Finding the right strain along [010] under uniaxial stress for the minimum optical phonon frequency of FeCoF4 (Cmmm)

For FeCoF4 (Cmmm), we want a minimum optical phonon frequency of 55.63 cm⁻¹ (within 0.40 cm⁻¹) and ask which strain along [010] under uniaxial stress gives it. Calculations with SevenNet-0 in SevenNet were used to find out. The calculations could be done at -2.4, -1.6, -0.8 and 0 % only.

The run at 0 % comes out at 60.97 cm⁻¹. The value from the first run, at the extreme setting, was too high. With only one direction left to go, we moved on to -1.6 %. This run gave 55.38 cm⁻¹.

This meets the target of 55.63 cm⁻¹ within the tolerance, which ends the search. Between the runs we made, exactly 55.63 cm⁻¹ should be reached near -1.528 %.